Here is our question. Which of 10 crystals that contain mercury has a degree of spin polarisation near the Fermi level of 22.3 %, within 3.0 %? We calculate the degree of spin polarisation near the Fermi level for one candidate at a time, using r2SCAN in the unnamed code. The crystal structures were relaxed before these calculations. This was done with another method, PBE. Here are the candidates with their mean atomic mass. These values are known in advance.

| candidate | mean atomic mass (u) |
|---|---|
| Mn2HgIr4Ge (R-3m) | 144.00 |
| Ba2MnHgS4 (P4/mmm) | 82.30 |
| Mn2Ni4HgGe (R-3m) | 77.23 |
| GdCdHgPt (F-43m) | 166.33 |
| GdZnHgPt (F-43m) | 154.57 |
| GdAgHgPt (F-43m) | 165.20 |
| FeHgPt2 (P4/mmm) | 161.65 |
| Mn2Co4HgGe (R-3m) | 77.35 |
| Cu2HgSiO4 (P-3m1) | 52.47 |
| Mn2Fe4HgGe (R-3m) | 75.81 |

For crystals that contain mercury, a higher mean atomic mass mostly goes with a lower degree of spin polarisation near the Fermi level. Earlier results show this. It helps us pick the next candidate. The first candidate is FeHgPt2. Its degree of spin polarisation near the Fermi level comes out as 58.8 %. The value lies above the target. The next candidate should have a higher mean atomic mass. GdCdHgPt has 166.33 u, and it gives 6.2 %. The result is below what we want. We turn to GdAgHgPt, which has a lower mean atomic mass of 165.20 u. Its calculation gives 20.2 %. This crystal is the one we wanted. The search ends after three runs.